Target: an electron affinity of 5.237 eV, within 0.060 eV. The candidates are 14 films that contain phosphorus. We run PBEsol calculations in Quantum ESPRESSO, one crystal after another. The band gap of every candidate is already known from earlier calculations. Here they are.

<table>
<tr><th>candidate</th><th>crystal structure</th><th>film</th><th>band gap (eV)</th></tr>
<tr><td>AlGaSbP(11-20)</td><td>P3m1</td><td>4.1 Å</td><td>1.5</td></tr>
<tr><td>Ga3InP4(010)</td><td>Cm</td><td>9.8 Å</td><td>0.9</td></tr>
<tr><td>Ga2InAs2P(100)</td><td>Imm2</td><td>4.1 Å</td><td>1.6</td></tr>
<tr><td>GaTlAsP(11-20)</td><td>P3m1</td><td>6.1 Å</td><td>0.4</td></tr>
<tr><td>AlGa3InP5(11-20)</td><td>R3m</td><td>3.9 Å</td><td>1.9</td></tr>
<tr><td>AlGa2In2P5(11-20)</td><td>R3m</td><td>4.0 Å</td><td>1.9</td></tr>
<tr><td>Al2AsP(100)</td><td>Pmn2_1</td><td>5.9 Å</td><td>0.3</td></tr>
<tr><td>Cd2PCl(11-20)</td><td>R3m</td><td>6.5 Å</td><td>1.5</td></tr>
<tr><td>AlIn2Sb2P(11-20)</td><td>P3m1</td><td>8.7 Å</td><td>0.8</td></tr>
<tr><td>MgZn2P2(11-20)</td><td>P-3m1</td><td>3.9 Å</td><td>1.4</td></tr>
<tr><td>AlTlAsP(11-20)</td><td>P3m1</td><td>8.2 Å</td><td>1.2</td></tr>
<tr><td>Al3SbAsP(010)</td><td>Cm</td><td>8.2 Å</td><td>1.0</td></tr>
<tr><td>AlGa4AsP4(11-20)</td><td>R3m</td><td>5.8 Å</td><td>0.3</td></tr>
<tr><td>BeSiP2(11-20)</td><td>R3m</td><td>7.2 Å</td><td>0.4</td></tr>
</table>

We pick candidates using earlier results for films that contain phosphorus. In that group, a larger band gap mostly means a smaller electron affinity.

The search begins with AlGa3InP5(11-20), which gives 3.798 eV. Since the value is too low, we look for a smaller band gap. GaTlAsP(11-20) has 0.4 eV. It gives 4.736 eV. The value falls short. Al2AsP(100) has a smaller band gap, namely 0.3 eV. We calculate it and get 5.197 eV. This crystal matches the target within the tolerance. The search is done.